The question is which of 10 films with (001) faces has an electron affinity of 2.33 eV, within 0.20 eV. I calculate the electron affinity with r2SCAN in VASP, one candidate at a time. The structures come from an earlier relaxation with PBEsol, not with the method used here. The band gap of each candidate is known from earlier calculations and appears in the table below.

\begin{tabular}{lrrr}
\hline
candidate & crystal structure & film & band gap (eV) \\
\hline
CaTe(001) & rock salt & 18.9 Å & 1.966 \\
GeSnO4(001) & P2\_1/c & 10.2 Å & 1.532 \\
MgS(001) & – & 10 Å, Mg at the surface & 3.582 \\
NaBr(001) & rock salt & 8.9 Å & 5.133 \\
Rb2CaH3Br(001) & – & 15 Å, Br at the surface & 4.093 \\
CaMgO4(001) & P2\_1/c & 10.3 Å & 3.684 \\
BaCl2(001) & Pnma & 4.7 Å & 6.367 \\
CsI(001) & rock salt & 3.8 Å & 4.613 \\
Ba2CuP2S2O6(001) & – & 13 Å, S at the surface & 0.257 \\
MgO(001) & rock salt & 16.8 Å & 4.346 \\
\hline
\end{tabular}

I let earlier results for films with (001) faces guide the choice. In those, the electron affinity is mostly smaller where the band gap is larger.

First comes MgO(001). Its electron affinity is 1.13 eV. That is too low, so I take a crystal with a smaller band gap next: CaMgO4(001), whose band gap is 3.684 eV. It gives 1.12 eV. Against the rule of thumb, CaMgO4(001) takes me further from the target. Clearly more than the band gap matters. Since the result lies below the target, I pick MgS(001), whose band gap is smaller at 3.582 eV. It gives 2.23 eV. That is within the tolerance, so this is the crystal the search was for.